We sought the biaxial strain in the (010) plane at which the minimum direct gap of ScAl2GaN4 (Pm) reached 3.0 eV to within 0.1 eV, using PBEsol calculations in VASP. Only the settings 0, +1.5, +3 and +4.5 % were accessible to the calculations.

A first run at 0 % gave 3.3 eV. With the first run at one end of the range and its value too high, the remaining settings all lay on one side. We ran +3 % next and obtained 2.9 eV.

The value was within the tolerance, which ended the search. Between the runs, interpolation gave about +2.25 % for exactly 3.0 eV.